I was looking for one among 12 crystals of three elements with an effective electron mass of 0.493 mₑ, to within 0.030 mₑ. Each candidate was calculated in turn in SIESTA 5.4.2 using LDA. I started from the band gap values that earlier calculations had produced for the candidates:

| candidate | band gap (eV) |
|---|---|
| Li2SiO3 (Cmc2_1) | 5.4 |
| SrTiO3 (cubic perovskite) | 1.8 |
| Zn5HgSe6 (Pm) | 0.7 |
| Si3Ge3N8 (Imm2) | 2.0 |
| Hf3SnO8 (P3m1) | 4.0 |
| MgZn3O4 (Cc) | 1.5 |
| AlAuTe2 (I-42d) | 0.4 |
| CdPbSe2 (P6_3mc) | 0.9 |
| Al4As3P (Amm2) | 1.2 |
| Ca3SnTe4 (Pm-3m) | 0.4 |
| YTlO3 (R32) | 1.1 |
| Si3CO8 (C2/m) | 3.1 |

For crystals of three elements, a larger band gap had mostly gone with a larger effective electron mass in earlier results. I chose candidates with that in mind. My first pick was Al4As3P, with a result of 0.296 mₑ. Too low, so I moved to a larger band gap and tried SrTiO3, whose band gap is 1.8 eV. The result was 0.510 mₑ. That matched the target of 0.493 mₑ within the tolerance, which made this crystal the answer.